Search over biaxial strain in the (110) plane for a target band gap of Al2GaAs3 (I-4m2)

The question addressed is at which biaxial strain in the (110) plane the band gap of Al2GaAs3 (I-4m2) reaches 1.485 eV, within 0.020 eV. This is answered by SCAN calculations in VASP. The choice of setting is confined to 0, +1, +2 and +3 %, as runs cannot be performed anywhere else.

A first run was made at 0 %, giving 1.622 eV. The first run used an extreme setting and gave too high a value. The search can therefore proceed in one direction only, and +2 % is selected next. The result is 1.419 eV. The linear estimate based on the last two runs is about +1.3 %. Since +1 % is the nearest available setting, it was chosen, giving 1.524 eV. Neither +1 % nor +2 % gives a result within the tolerance, although the target of 1.485 eV lies between their results and no setting exists between them. The setting +1 % comes closest, with 1.524 eV. A linear estimate puts the target at about +1.4 %.